A volume per atom of 27.76 Å³, within 0.80 Å³, is to be found among 11 crystals of four elements. Calculations with PBE in the unnamed code are carried out for one candidate at a time.

The mean atomic mass of each candidate is already known and is listed in the table below.

```
candidate           mean atomic mass (u)
Cr2AuRuO4 (C2/m)                   58.25
HgPb2TeSe2 (Immm)                 150.09
Al2Ga2SbAs3 (R3m)                  67.49
Al2Ga2AsP3 (Cm)                    45.16
Sn4PbTe2S3 (R3m)                  103.34
NbMo2CN2 (P3m1)                    54.14
Mg2CuGeO4 (R3m)                    31.10
Mg2Cd4Se5S (P3m1)                  77.10
GeSnPbC (Pmm2)                    102.64
Mg2Cd2TeSe3 (P3m1)                 79.74
CoAgSnSb (Pmn2_1)                 101.82
```

Earlier results for crystals of four elements show that those with a higher mean atomic mass mostly have a larger volume per atom. This is used to guide the choice of candidates.

The search begins with Mg2Cd2TeSe3, and its volume per atom is found to be 30.06 Å³.

Since the value exceeds the target, a candidate with a lower mean atomic mass is chosen, namely Al2Ga2SbAs3 (67.49 u). The calculation yields 25.11 Å³.

If the last two results are joined by a straight line, the target corresponds to a mean atomic mass of about 74.05 u. Among the remaining crystals, Mg2Cd4Se5S, at 77.10 u, lies nearest. It yields 28.17 Å³.

The result lies within the tolerance of the target, so this is the crystal that was looked for, and the search is concluded after three runs.